Matching a desired minimum direct gap within a set of crystals that contain aluminium

To find a crystal among 9 crystals that contain aluminium whose minimum direct gap is 1.768 eV, within 0.070 eV, we run BLYP+D3 calculations in SIESTA for one candidate at a time. The geometries used here come from an earlier relaxation with PBEsol.

The following table gives the known mean atomic mass for every candidate.

| candidate | mean atomic mass (u) |
|---|---|
| Al3InAs3N (Cm) | 54 |
| Al5In3P8 (Cm) | 45 |
| Al5In3N8 (Cm) | 37 |
| Ga3AlAs4 (Pm) | 67 |
| Al5In3Sb8 (Cm) | 91 |
| Ga3AlN4 (P3m1) | 37 |
| Al5In3As8 (Cm) | 67 |
| AlInO3 (R3c) | 38 |
| Al3GaSb4 (R3m) | 80 |

Earlier results for crystals that contain aluminium show that those with a higher mean atomic mass mostly have a smaller minimum direct gap. This guides the choice of the next candidate.

1. We begin with Al5In3As8, which gives 1.072 eV.
2. The result is too low. Following the rule of thumb, we pick Al5In3P8, which has a lower mean atomic mass of 45 u, and obtain 1.778 eV.

This is the crystal that was sought, so the search ends here.